Using PET-OMat-S in UPET, we calculate the maximum zone-centre phonon frequency without LO shift of 14 crystals of space group P-6m2 one by one until a value of 189.48 cm⁻¹, within 30.00 cm⁻¹, turns up. The candidates and their volume per atom, as found in earlier calculations, are these:

```
candidate,volume per atom (Å³)
Li2NbZnO4,11.51
MgZr4AlC2,18.20
BaScSiH,22.73
Ga6CuPt,17.64
TaWB4,9.53
ZrAlInC,17.02
Nd2GaAu2Bi,25.12
Tl3BrCl2,35.92
CrFeB4,7.86
Ba3BiP,50.32
Co5Ru3,12.23
ZrHfAl3C4,11.98
Ca3Te2Se,30.97
Mg2SbBr,30.65
```

We choose candidates with one rule in mind: in earlier results for crystals of space group P-6m2, those with a larger volume per atom mostly had a lower maximum zone-centre phonon frequency without LO shift. We start with BaScSiH. Its maximum zone-centre phonon frequency without LO shift comes out as 745.66 cm⁻¹. The value is above the target. A larger volume per atom is therefore sought, and Ba3BiP (50.32 Å³) is calculated next, giving 201.48 cm⁻¹. This is the crystal we were looking for, so the search ends here.